The task is to find, among 10 films that contain sulfur, one with an ionisation energy of 4.0 eV ± 0.1 eV. The candidates are calculated one after another with PBEsol in SIESTA. The band gap of each candidate is known from earlier calculations and is listed below.

```
candidate,crystal structure,film,band gap (eV)
KYS2(11-20),R-3m,4.1 Å,3.142
SrSnS3(010),Pnma,3.9 Å,2.542
Ca2ZrSnS6(010),P2_1/c,3.5 Å,0.936
Mg2Zn3S5(11-20),R3m,7.7 Å,3.101
CdBiS2Cl(001),Pnma,12.5 Å,0.968
ZrS2(010),P2_1/c,9.5 Å,0.738
Na2SO4(010),Fddd,9.8 Å,4.546
AlPS4(100),I-4,11.1 Å,1.847
ZnCdSeS(11-20),P3m1,8.1 Å,2.225
Na2In3AgS6(010),C2/m,11.3 Å,1.955
```

The choice is guided by a trend seen in earlier results for films that contain sulfur: where the band gap is larger, the ionisation energy is mostly higher. For Mg2Zn3S5(11-20), chosen first, the result is 6.2 eV. The last value is too high. Choosing a smaller band gap leads to ZrS2(010), with a band gap of 0.738 eV, which gives 4.0 eV. This crystal is the one sought, and the search ends.